This example searches 11 crystals that contain silicon for a band gap of 1.631 eV, within 0.300 eV. Using GPAW with GLLB-SC, we calculate the candidates one by one. These calculations start from structures that had been relaxed with PBE, not with the method used for the values themselves.

The mean atomic mass is already known for every candidate and is listed in the table below.

```
candidate   structure  mean atomic mass (u)
Ge2SiN4          Imma                    33
HfSi5N8           I-4                    31
SiGe2PbTe5         Cm                   113
SiGe3Sn2N8         C2                    43
Li2MgSi2O6        R-3                    17
Si2GeN4            Cc                    26
Si2PbN4            Cc                    46
TiSiPb2O6      P4/mmm                    59
Si3Ge5          P-43m                    56
Si21Ge2Sn        Cmm2                    36
MgSiO3           C2/c                    20
```

Since earlier results for crystals that contain silicon show that a higher mean atomic mass mostly goes with a smaller band gap, we can use the mean atomic mass to guide the choice.

First we calculate SiGe3Sn2N8 and obtain 2.343 eV. This is above the target. A higher mean atomic mass should help. Si3Ge5 has a mean atomic mass of 56 u, and its result is 0.487 eV. A straight line through the last two results puts the target at a mean atomic mass of about 48 u. Of the remaining candidates, Si2PbN4 comes nearest, with 46 u, and gives 1.718 eV. This matches the target within the tolerance, so this crystal is the one we were looking for.